Search over strain along [11-20] under uniaxial stress for Lu2S3 (R-3c). Goal: mean nearest-neighbour distance 2.6255 Å ± 0.0010 Å. Each run uses PBEsol in VASP. The available settings are limited to -2, -1, 0, +1 and +2 %.

The first run, at 0 %, gives 2.6280 Å. Current result: too high. Because stretching a crystal usually moves its atoms apart, the search moves to -2 %. Result: 2.6171 Å. The target lies between the results at -2 % and 0 %. Next run at -1 %, between the two: 2.6223 Å. Settings -1 % and 0 % are neighbours, and the target 2.6255 Å falls between their results. Both lie outside the tolerance, so no setting is accepted. 0 % comes closest, with 2.6280 Å. By linear interpolation the target corresponds to roughly -0.4 %.